We look for the strain along the line at right angles to a shortest lattice vector under uniaxial stress at which MgI2 (single layer) has an ionisation energy of 6.253 eV, within 0.001 eV. The runs use vdW-DF-cx in SIESTA 5.4.2. Calculations exist for -1.6, -0.8, 0, +0.8 and +1.6 % and for no other settings.

The first run, at 0 %, gives 6.247 eV. The value is too low, but the direction is not yet known. A second run at -0.8 % gives 6.200 eV. The last step went the wrong way. We go to the other side, to +0.8 %, and get 6.250 eV. The change was in the right direction but too small. A run further on, at +1.6 %, gives 6.253 eV. This is within the tolerance, so the search ends.

The following table gives every run in sequence.

\begin{tabular}{lr}
\hline
strain (\%) & ionisation energy (eV) \\
\hline
0 & 6.247 \\
-0.8 & 6.200 \\
0.8 & 6.250 \\
1.6 & 6.253 \\
\hline
\end{tabular}